Mean nearest-neighbour distance of Ga2AsP (Cm) as a function of strain along [100] under uniaxial stress

We determine, with PBEsol calculations in Quantum ESPRESSO, the strain along [100] under uniaxial stress that brings the mean nearest-neighbour distance of Ga2AsP (Cm) to 2.3837 Å within 0.0007 Å. Calculations are available only at -1.5, 0, +1.5 and +3 %.

We start at 0 %, which gives 2.3791 Å.

The value so far is too low. Since stretching a crystal usually moves its atoms apart, the next setting is +3 %, which gives 2.3869 Å.

The last two runs, joined by a straight line, point to about +1.8 %. At +1.5 %, the nearest available setting, the result is 2.3834 Å.

With this result inside the tolerance, the search is complete after three runs.